This search asks at which biaxial strain in the (110) plane the volume per atom of SrCu2O2 (I4_1/amd) reaches 15.021 Å³, within 0.020 Å³. PBE+D4 calculations in CP2K answer it. The data set contains runs at -2, -1, 0, +1 and +2 % only.

Starting at 0 %, the calculation gives 14.911 Å³. The value so far is too low. Since stretching a crystal usually gives it more volume, the search moves to +1 %, which gives 15.013 Å³. With this result inside the tolerance, the search is complete.